Which of 13 crystals that contain indium has a band gap of 2.11 eV, within 0.09 eV? We calculate the band gap for one candidate at a time, with LDA in Quantum ESPRESSO. The crystal structures were relaxed beforehand with PBEsol.

For each candidate we already know the mean atomic mass:

```
candidate    structure  mean atomic mass (u)
MgInNi2        Heusler                  64.1
ScAlIn2N4           Pm                  44.7
In4AuPd3          P3m1                 121.9
AlInO3        P6_3/mmc                  38.0
ScInSi2O7         C2/c                  29.8
In4Sb3P           P3m1                 106.9
Zn2AlInP2S2        R3m                  49.8
Al4InBN6          P3m1                  26.5
InAgO2            R-3m                  63.7
MgGaInO4           R3m                  39.0
GaInP2            P3m1                  61.6
AlIn3P4            R3m                  61.9
Y2ScInN4          C2/m                  49.2
```

Earlier results for crystals that contain indium show a pattern. Those with a higher mean atomic mass mostly have a smaller band gap. We use this to choose the next candidate. First we calculate ScInSi2O7. Its band gap is 3.50 eV. The value is above the target. Next comes MgInNi2, whose mean atomic mass is higher at 64.1 u. The result is 0.00 eV. A linear estimate through the two most recent results gives a mean atomic mass of about 43.4 u. Of the candidates still available, ScAlIn2N4 lies nearest at 44.7 u, and its result is 0.99 eV. This is too low. So we pick a crystal with a lower mean atomic mass: AlInO3, with 38.0 u. It gives 2.28 eV. Linear estimate puts the mean atomic mass at about 38.9 u, so MgGaInO4 (39.0 u) is next. It gives 2.06 eV. This is the crystal we want. It took five runs to find it.